The strain along [010] under uniaxial stress at which the minimum direct gap of SnSeS (C2/m) reaches 1.31 eV, within 0.01 eV, is determined from r2SCAN calculations performed with VASP 6.6.1. The geometries used here were obtained from an earlier relaxation with PBE+D3(BJ). The accessible settings were limited to -2, -1, 0, +1 and +2 %, and no intermediate values were considered.

The search is started at 0 %, where 1.27 eV is obtained. This falls short of the target, and with only one run available the direction of change is unknown. A run at -1 % gives 1.34 eV. No setting meets the tolerance. The neighbouring settings -1 % and 0 % give results either side of the target of 1.31 eV, but neither lies close enough. The nearer is -1 %, with 1.34 eV, and a straight line between the two results reaches 1.31 eV at about -0.6 %.